## Screening of crystals that contain arsenic by density of states near the Fermi level

Among 13 crystals that contain arsenic, a crystal with a density of states near the Fermi level within 0.03 states/eV per atom of 0.31 states/eV per atom is sought. Each candidate is calculated in turn with rev-vdW-DF2, using CP2K 2026.2.

The following table lists the mean atomic mass of each candidate, which is already available.

<table>
<tr><th>candidate</th><th>structure</th><th>mean atomic mass (u)</th></tr>
<tr><td>BaRu2As2</td><td>I4/mmm</td><td>97.9</td></tr>
<tr><td>CdSiAsF</td><td>P3m1</td><td>58.6</td></tr>
<tr><td>Al2In2AsN3</td><td>P3m1</td><td>50.1</td></tr>
<tr><td>TaNbAsP</td><td>Imm2</td><td>94.9</td></tr>
<tr><td>WAsBr</td><td>P-6m2</td><td>112.9</td></tr>
<tr><td>CdGeAsP</td><td>R3m</td><td>72.7</td></tr>
<tr><td>WAs</td><td>I4_1md</td><td>129.4</td></tr>
<tr><td>TaAs</td><td>P-62m</td><td>127.9</td></tr>
<tr><td>MoAs</td><td>I4_1md</td><td>85.4</td></tr>
<tr><td>Ga2In2Sb3As</td><td>R3m</td><td>101.2</td></tr>
<tr><td>SbAsTe2Se</td><td>Imm2</td><td>106.2</td></tr>
<tr><td>GaAsTeSe2</td><td>R3m</td><td>86.0</td></tr>
<tr><td>Al2GaAsN2</td><td>I-4m2</td><td>37.8</td></tr>
</table>

Among crystals that contain arsenic, a higher mean atomic mass has mostly gone with a higher density of states near the Fermi level in earlier results, and the search uses this as a guide.

Starting with TaAs, the result is 0.46 states/eV per atom.

The value is too high, so we turn to SbAsTe2Se, whose mean atomic mass is lower at 106.2 u. Its result is 0.60 states/eV per atom.

SbAsTe2Se does not follow the expected trend: its result moved away from the target. Other factors besides the mean atomic mass matter, and further candidates are calculated. Being above the target, this calls for a lower mean atomic mass. CdGeAsP, at 72.7 u, gives 0.36 states/eV per atom.

A linear estimate from the last two results places the target near a mean atomic mass of 65.7 u. The closest remaining candidate is CdSiAsF, at 58.6 u, with 0.33 states/eV per atom.

With a result inside the tolerance, this is the crystal sought, found after four runs.